Target: a lattice parameter a of 3.473 Å for Ta3NbSi4 (Pmmm), to within 0.004 Å, by varying the pressure. Calculations were done with r2SCAN in VASP. We can carry out calculations at 0, 5, 10 and 20 GPa, and at no other settings.

At 0 GPa the result is 3.557 Å.

Pressure usually shortens the lattice parameters, as is well established. With the value too high, the search moves to 5 GPa and obtains 3.534 Å.

Drawing a straight line through the last two results suggests about 18.3 GPa. The nearest setting we can use is 20 GPa, giving 3.476 Å.

That is within the tolerance of the target, so the search stops here.